A search over the share of Ni replaced by Cu for a wanted Debye temperature of Ni (fcc)

The aim of this experiment is to find the share of Ni replaced by Cu at which Ni (fcc) has a Debye temperature of 353.71 K, with a tolerance of 7.00 K. The runs use MEAM in LAMMPS 22 Jul 2025. We can perform runs at 0, 25, 50, 75 and 100 %, but at no other settings.

At 0 %, the starting point, the calculation gives 483.35 K. The value obtained at the extreme setting used first is too high. This leaves only the settings on one side to be examined, beginning with 25 %, for which the calculation gives 450.87 K. A linear estimate from the last two points puts the target near 100 %, so the run is made at 100 %, the closest setting available, and gives 352.34 K. This value satisfies the tolerance, so the protocol stops at this point.